The question is which of 14 crystals of space group Cm has a longitudinal speed of sound of 3.855 km/s, within 0.200 km/s. The longitudinal speed of sound is calculated with MACE-MPA-0+D3(BJ) in MACE, one candidate at a time.

Known values of the mean nearest-neighbour distance from earlier calculations are listed for all candidates.

```
candidate       mean nearest-neighbour distance (Å)
GePbN2O                                      1.9027
In3Sb3Te4SeS4                                2.7475
AlGa3In2N6                                   1.9595
HfTi2Pb3O9                                   2.0312
InSb3Te4Se2                                  2.8847
AlGa3In2Sb2As4                               2.5228
Mg2ScGa3O8                                   1.9529
Li4Nb4SO7                                    2.1257
AlIn5P2N4                                    2.1467
Sc2SiSnO7                                    1.8266
LuGa3O6                                      1.8976
ZrSi2Ge4SnO16                                1.8695
AlGa3In2Sb5As                                2.6200
HfGeN2O                                      1.8496
```

Guide for the search: earlier results for crystals of space group Cm. In these, the longitudinal speed of sound is mostly lower where the mean nearest-neighbour distance is larger.

The search starts with AlGa3In2N6. The calculated longitudinal speed of sound is 6.566 km/s.

The last result is too high. A crystal with a larger mean nearest-neighbour distance is next. This is AlGa3In2Sb2As4, with a mean nearest-neighbour distance of 2.5228 Å. It gives 4.237 km/s.

By a straight line through the last two points, the target needs a mean nearest-neighbour distance of about 2.6152 Å. Of the remaining crystals, AlGa3In2Sb5As is closest with 2.6200 Å. It yields 3.956 km/s.

This is the crystal looked for. The search concludes.